At which biaxial strain in the (010) plane does the density of Ni3PdSi2Ge2 (Pm) reach 7.394 g/cm³, within 0.004 g/cm³? Calculations with MACE-MPA-0 in MACE 0.3.16 can answer this. Runs were possible at a fixed set of settings only. These were -1.5, -0.75, 0, +0.75 and +1.5 %.

The first run is at 0 %. It gives 7.417 g/cm³.

The current value is too high. Here the physics helps, since stretching a crystal usually lowers its density. The next setting is therefore +1.5 %. It gives 7.372 g/cm³.

A linear estimate puts the target at roughly +0.77 %. We try +0.75 %, the nearest setting, and get 7.395 g/cm³.

That is within the tolerance, and the search ends.